There are 12 crystals that contain scandium to choose from. The target is a band gap of 3.1 eV, with a tolerance of 0.1 eV. The candidates are calculated one after another with LDA in Quantum ESPRESSO. Earlier calculations give the mean nearest-neighbour distance for every candidate. We collect them in the following table.

| candidate | mean nearest-neighbour distance (Å) |
|---|---|
| ScCu2 (I4/mmm) | 2.6017 |
| Sc2TiSiO7 (Cm) | 1.7630 |
| Sc2NiPd (Heusler) | 2.7384 |
| ScAuSn (half-Heusler) | 2.7517 |
| ScRu (CsCl type) | 2.7145 |
| La2ScV (Pmm2) | 3.0942 |
| ScS (rock salt) | 2.5486 |
| ScGaNi2 (Heusler) | 2.5496 |
| ScAlIn2N4 (Cmmm) | 2.1646 |
| Sc3Ga5N8 (I-4m2) | 1.9658 |
| Ba2ScTaO6 (P4/mmm) | 2.1475 |
| ScInN2 (Pmmn) | 2.2180 |

We use a trend to guide the search. For crystals that contain scandium, earlier results link a larger mean nearest-neighbour distance to a smaller band gap in most cases.

The first candidate is ScGaNi2. Its band gap comes out as 0.0 eV. This result is too low. So the next candidate should have a smaller mean nearest-neighbour distance. I chose Sc2TiSiO7, with a mean nearest-neighbour distance of 1.7630 Å. It gives 4.2 eV. The last two results define a straight line. On this line, the target lies at a mean nearest-neighbour distance of about 1.9690 Å. The next candidate is Sc3Ga5N8, with 1.9658 Å. It gives 2.3 eV. After three runs, no matching crystal was found. The search rule and the earlier results set the expected mean nearest-neighbour distance between 1.7630 Å and 1.9658 Å. However, no untried candidate has a mean nearest-neighbour distance in this interval. The nearest result belongs to Sc3Ga5N8, with a value of 2.3 eV.